The aim was a volume per atom of 13.45 Å³ for Sr3Ru2O7 (I4/mmm), within 0.01 Å³, by varying the strain along [110] under uniaxial stress. Calculations used PBE in VASP 6.6.1. Only -2.25, -1.5, -0.75 and 0 % are available as settings for the runs.

The run at -1.5 % gives 13.38 Å³. It is known that stretching a crystal usually gives it more volume. The result so far was too low, so the next setting was 0 %. This gave 13.46 Å³. The target was 13.45 Å³, and this result is within the tolerance. The search ended after two runs. The exact value of 13.45 Å³ corresponds to about -0.188 %, interpolated between the runs.